**Setting the volume per atom of Ag (fcc) through the choice of strain along [001] under uniaxial stress**

We look for the strain along [001] under uniaxial stress that brings the volume per atom of Ag (fcc) to 17.775 Å³, to within 0.006 Å³, with PBE calculations run in GPAW. Only -2, -1, 0, +1 and +2 % are available as settings for the runs.

The run at 0 % comes first and returns 17.796 Å³.

So far the result is too high, and stretching a crystal usually gives it more volume. The search therefore moves to -2 % and obtains 17.742 Å³.

A linear estimate based on the last two runs gives about -0.8 %. The closest setting available is -1 %, with 17.772 Å³.

The result is close enough to 17.775 Å³, and the search ends here.